# Picking from gallium vacancies the crystal closest to a target defect formation energy

Target: a defect formation energy of 1.721 eV, give or take 0.300 eV. Candidates: 10 gallium vacancies. Method: PET-OMat-S+D3(BJ) in UPET 0.3.1, one crystal per run. Here is the outward shift of the neighbours of each candidate, known from earlier calculations:

| candidate | crystal structure | defect | mean outward shift of neighbours (Å) |
|---|---|---|---|
| AlGa5As6 | P3m1 | Ga vacancy (site 1 of 5), cell of 47 atoms | -0.238 |
| Ga2In3As2P3 | R3m | Ga vacancy (next to 3 As and 1 P), cell of 29 atoms | -0.196 |
| Ga2CdO4 | spinel | Ga vacancy, cell of 27 atoms | 0.238 |
| GaIn2P3 | P3m1 | Ga vacancy, cell of 23 atoms | -0.154 |
| Ga2AsP | R3m | Ga vacancy (next to 3 As and 1 P), cell of 27 atoms | -0.331 |
| GaInO3 | R3c | Ga vacancy, cell of 39 atoms | 0.184 |
| KGa3 | I-4m2 | Ga vacancy (4-fold site), cell of 23 atoms | -0.560 |
| AlGa2In2P5 | R3m | Ga vacancy (site 1 of 2), cell of 29 atoms | -0.211 |
| GaAlAs2 | P3m1 | Ga vacancy (site 1 of 3), cell of 35 atoms | -0.246 |
| AlGa2In3P6 | P3m1 | Ga vacancy (site 1 of 2), cell of 35 atoms | -0.092 |

Earlier results on gallium vacancies link the two properties. Where the outward shift of the neighbours is larger, the defect formation energy is mostly higher as well, and this guides which candidate to try. The first crystal calculated is the Ga vacancy in Ga2In3As2P3. Result: 3.506 eV. Too high, so we go to a smaller outward shift of the neighbours: the Ga vacancy in Ga2AsP (-0.331 Å), which gives 3.148 eV. Above target. Next is the Ga vacancy in KGa3, with a smaller outward shift of the neighbours of -0.560 Å. Result: 0.706 eV. After three runs, the search ends without a match. The rule behind the search, together with the results, puts the outward shift of the neighbours of the wanted crystal between -0.560 Å and -0.331 Å, and no candidate we have not yet tried lies in that interval. The nearest result was for the Ga vacancy in KGa3, with 0.706 eV.